At which biaxial strain in the (001) plane does the density of NbW2Mo2 (Cm) reach 13.040 g/cm³, within 0.030 g/cm³? We answer this with calculations using r2SCAN in VASP. We can only run the calculations at the following settings: 0, +1.2, +2.4 and +3.6 %. Values in between are not available.

At 0 %, the first calculation gives 13.393 g/cm³. So far the value is too high. Here some physics helps: stretching a crystal usually lowers its density. Following that, we try +1.2 % and get 13.231 g/cm³.

Following a straight line through the last two runs, the target should be at about +2.6 %. So we try +2.4 %, the nearest available setting, and get 13.051 g/cm³. This falls within the tolerance, so the search is finished.